**Searching over strain along [010] under uniaxial stress for a target minimum direct gap in Si2CO6 (C2)**

For Si2CO6 (C2) I wanted the strain along [010] under uniaxial stress at which the minimum direct gap reaches 7.362 eV, within 0.010 eV. I searched for it with r2SCAN calculations in Quantum ESPRESSO. The geometries were relaxed with LDA in a separate step before I ran these calculations. Runs can be done at -2.4, -1.2, 0, +1.2 and +2.4 % and at no other setting.

At +2.4 %, the first run gave 7.122 eV. My first run used a setting at one end of the available range, and its value was already too low. That left only the settings on one side, so I ran 0 % next, which gave 7.258 eV. The value moved the right way, not far enough. At -2.4 %, further on, I got 7.360 eV. Since this lies within the tolerance, no further runs were needed. The search took three runs in total.